Finding the strain along [001] under uniaxial stress at which the mean nearest-neighbour distance of ScGeSbTe4 (I-4m2) is 2.9798 Å, within 0.0020 Å, took several PBE calculations in GPAW 26.7.0, which I describe below. I should add that I can only run the calculations at -0.75, 0, +0.75 and +1.5 % and at nothing in between.

My starting point was 0 %, and the result there was 2.9537 Å. Since the value was too low and stretching a crystal usually moves its atoms apart, the sensible next step was +0.75 %. It gave 2.9672 Å.

A linear estimate from the last two runs gives roughly +1.45 %, and since +1.5 % is the nearest available setting, I ran that and obtained 2.9789 Å. Since this lies within the tolerance, the search was complete after three runs.